**Target density of AlAs (wurtzite): determination of the required strain along [0001] under uniaxial stress**

Sought is the strain along [0001] under uniaxial stress at which AlAs (wurtzite) has a density of 3.643 g/cm³, within 0.004 g/cm³. Calculations with PBEsol+D3 in SIESTA 5.4.2 are used. Only -2, -1, 0, +1 and +2 % are supported as settings for new runs.

At 0 %, a value of 3.688 g/cm³ is obtained. It is known that stretching a crystal usually lowers its density. With the current value too high, +2 % was therefore chosen next, and 3.644 g/cm³ was obtained. The target of 3.643 g/cm³ is thus met within the tolerance, and the search is concluded after two runs.